Among 13 crystals that contain chromium, we seek one with a linear thermal expansion coefficient at 300 K of 6.05 ×10⁻⁶/K within 0.10 ×10⁻⁶/K. The linear thermal expansion coefficient at 300 K is calculated for one candidate at a time with PET-OMAD-S in UPET 0.3.1. Earlier calculations provide the bulk modulus for every candidate, as summarised in the following table.

```
candidate  structure  bulk modulus (GPa)
CrMo3          Fm-3m               255.6
VCr        CsCl type               209.5
Cr3Mo          Fm-3m               251.4
Cr3W           Fm-3m               262.6
CrSi2         P6_222               201.5
CaCrO4      I4_1/amd                75.0
CrW3           Fm-3m               280.3
CrB         I4_1/amd               276.7
VCr3           Fm-3m               229.1
Cr3Sn          Pm-3n               213.2
CrW        CsCl type               273.8
CrMo       CsCl type               256.2
CrSi2         P6_422               201.4
```

Among crystals that contain chromium, previous calculations indicate that a higher bulk modulus generally accompanies a smaller linear thermal expansion coefficient at 300 K, and the selection is made accordingly.

The search starts with CrW, which gives 6.25 ×10⁻⁶/K. This result is too high, so a crystal with a higher bulk modulus is chosen next: CrW3, with a bulk modulus of 280.3 GPa. It gives 5.52 ×10⁻⁶/K. With the result too low, CrB is selected for its lower bulk modulus (276.7 GPa). Its calculated value is 5.99 ×10⁻⁶/K. Accordingly, this is the crystal in question, and the search ends here.